This report follows a search among 10 zinc-doped crystals that contain sulfur. The target is a maximum gap near the Fermi level of 0.362 eV within 0.050 eV, and we calculate each candidate with PBE in GPAW. Earlier calculations give the distance to the site's neighbours for each candidate, as the table lists.

\begin{tabular}{lrrr}
\hline
candidate & crystal structure & defect & mean distance to neighbours (Å) \\
\hline
NaLi2AgS2 & P-4m2 & Zn-doped, cell of 24 atoms & 2.698 \\
GaCuSeS & I2\_12\_12\_1 & Zn-doped, cell of 32 atoms & 2.410 \\
GaInCu2S4 & I-4 & Zn-doped, cell of 32 atoms & 2.390 \\
GaInS3 & R3c & Zn-doped, cell of 30 atoms & 2.546 \\
CdS & NiAs type & Zn-doped, cell of 36 atoms & 2.661 \\
Li4SiGeS6 & Cm & Zn-doped, cell of 36 atoms & 2.379 \\
Ga2CS & P3m1 & Zn-doped, +2\% biaxial strain in the (0001) plane, cell of 36 atoms & 2.140 \\
Ga2CdS4 & I-4 & Zn-doped, cell of 35 atoms & 2.348 \\
GaInSeS & – & Zn-doped, sheet, cell of 36 atoms & 2.490 \\
AlInCu2S4 & I-4 & Zn-doped, cell of 32 atoms & 2.369 \\
\hline
\end{tabular}

Earlier results for zinc-doped crystals that contain sulfur show that those with a larger distance to the site's neighbours mostly have a smaller maximum gap near the Fermi level, and this guides the choice.

We start with Zn-doped GaInSeS, which gives 0.880 eV.

Too high. We therefore turn to Zn-doped CdS, whose distance to the site's neighbours is larger at 2.661 Å, and obtain 0.551 eV.

To bring the value down, we take Zn-doped NaLi2AgS2, a crystal with a larger distance to the site's neighbours of 2.698 Å. The result is 0.384 eV.

This is the crystal in question, and the search ends after three runs.